## Screening crystals that contain zinc for a chosen formation energy

Among 14 crystals that contain zinc, I want the one whose formation energy comes to -0.8400 eV/atom within 0.0700 eV/atom. The formation energy is calculated with PBE in the unnamed code, candidate by candidate.

The mean nearest-neighbour distance of every candidate is known from earlier calculations. I list them here.

| candidate | structure | mean nearest-neighbour distance (Å) |
|---|---|---|
| MgZnAl3InO8 | Cm | 1.928 |
| MgZnCd2S4 | Amm2 | 2.436 |
| MgZn2O3 | Cm | 1.992 |
| Zn4Hg4SeS7 | P3m1 | 2.452 |
| Zn3Ag3Si2 | Pmm2 | 2.757 |
| ZnCdTeSe | R3m | 2.581 |
| ZnCd3S4 | Pmm2 | 2.463 |
| ZnCd2HgSe4 | Pc | 2.583 |
| ZnHgSiS4 | I-4 | 2.242 |
| VZn2Ge | P4/mmm | 2.676 |
| Zn5Se2S3 | Cm | 2.380 |
| Zn6GeO7 | C2/m | 2.135 |
| ZnGaCu2 | P4/mmm | 2.617 |
| ZnS | wurtzite | 2.357 |

I go by a trend from earlier results for crystals that contain zinc: the ones with a larger mean nearest-neighbour distance mostly also have a higher formation energy.

I begin with ZnCd2HgSe4 and get -0.5313 eV/atom. Too high. I switch to a smaller mean nearest-neighbour distance, choosing ZnCd3S4 at 2.463 Å: -0.6888 eV/atom. A straight line through the last two results puts the target at a mean nearest-neighbour distance of about 2.348 Å. Of the candidates left, ZnS is nearest (2.357 Å), and it gives -0.8187 eV/atom. This is the crystal I was looking for, and the search ends after three runs.